## Selecting from crystals that contain aluminium by formation energy

The aim is to find which of 11 crystals that contain aluminium has a formation energy of −3.38 eV/atom, within 0.10 eV/atom. The formation energy is calculated for one candidate at a time with PBE+U in VASP.

Earlier calculations provide the volume per atom of all candidates. They are collected in the table below.

\begin{tabular}{lr}
\hline
candidate & volume per atom (Å³) \\
\hline
GdAl4Ga4Cu4 (I4/mmm) & 15.71 \\
La3MnAl5O14 (P321) & 12.57 \\
Gd2Al6AuSi4 (R-3m) & 20.06 \\
Eu5Al3Ga2Sn (P-6m2) & 27.28 \\
BaAl2Ni2O7 (P-1) & 14.64 \\
Li4AlNi3O8 (R-3m) & 8.59 \\
EuMnAl2Ga (Pnma) & 19.79 \\
YAl4Ni3O12 (Im-3) & 9.24 \\
MnAlTl2F7 (Imma) & 15.91 \\
Mn2Al2Sb2O9 (Pbam) & 12.86 \\
SrGd2AlP3 (Cmce) & 23.74 \\
\hline
\end{tabular}

Among crystals that contain aluminium, a larger volume per atom has mostly gone with a higher formation energy in earlier results. The choice of candidates follows this trend. The first calculation, for SrGd2AlP3, yields a formation energy of −1.03 eV/atom. The value exceeds the target, so the search moves to a smaller volume per atom. La3MnAl5O14, at 12.57 Å³, gives −3.43 eV/atom. The value falls inside the tolerance. This is the crystal the search was for.